Which pressure gives ScInSi2O7 (C2) the effective hole mass we want?

Using PBEsol in CP2K, we search for the pressure at which the effective hole mass of ScInSi2O7 (C2) equals 2.12 mₑ within 0.01 mₑ. Keep in mind that runs exist for 0, 3, 6 and 12 GPa only.

The calculation at 0 GPa comes out at 2.18 mₑ. With 3 GPa, the next run gives 2.14 mₑ. This is the only direction left, because the first run used the last setting at one end of the range and its value was too high. This is an improvement, but not yet enough, so we continue to 12 GPa and get 1.99 mₑ. With the target bracketed by 3 GPa and 12 GPa, the next setting is 6 GPa. It gives 2.09 mₑ. So 3 GPa and 6 GPa bracket the target of 2.12 mₑ, yet neither result is close enough. The nearer one is 3 GPa, giving 2.14 mₑ. If we draw a straight line between the two results, it reaches the target at roughly 4.2 GPa.